This entry tracks a search over share of Ta replaced by Nb for TaVN2 (P-6). The target is a mean nearest-neighbour distance of 1.965 Å within 0.001 Å, and each run uses PBEsol in Quantum ESPRESSO. Of all possible settings, only 0, 33.3, 66.7 and 100 % can be used in a run.

First run at 33.3 %: 1.971 Å. The value lies above the target. Since one run cannot tell which direction helps, a second is made at 66.7 %, with 1.968 Å. The value moved toward the target without reaching it. A run further along, at 100 %, returns 1.965 Å. This meets the tolerance. Search finished.